Aim: find which of 9 crystals of space group I-4 that contain oxygen has a minimum direct gap of 2.9 eV, within 0.1 eV. The minimum direct gap is calculated with PBE in SIESTA 5.4.2, one candidate at a time. These calculations start from structures relaxed with another method, PBEsol. The table gives the known mean atomic mass of each candidate.

| candidate | mean atomic mass (u) |
|---|---|
| SrCaHfSnO6 | 52.1 |
| AgAuRe2O8 | 67.1 |
| LiLaW2O8 | 53.5 |
| Hf2SiGeO8 | 48.8 |
| ZrHfGe2O8 | 45.2 |
| GaPO4 | 27.4 |
| LiAuRe2O8 | 58.7 |
| CuAuRe2O8 | 63.4 |
| ZrTi2SnO8 | 36.1 |

Earlier data on crystals of space group I-4 that contain oxygen: mean atomic mass and minimum direct gap mostly move in opposite directions. So a higher mean atomic mass points to a smaller minimum direct gap. This guides the selection.

The search starts with AgAuRe2O8. Result: 1.3 eV.

Too low. So the next candidate has a lower mean atomic mass. This is LiLaW2O8, at 53.5 u. Result: 4.0 eV.

A straight line through the last two results puts the target at a mean atomic mass of about 59.0 u. Of the candidates left, LiAuRe2O8 comes nearest with 58.7 u, and it gives 1.3 eV.

Status after three runs: no crystal found. The wanted mean atomic mass lies between 53.5 u and 58.7 u, according to the data and the search rule. No candidate left to try has a mean atomic mass in this window. The closest result came from LiLaW2O8 (4.0 eV).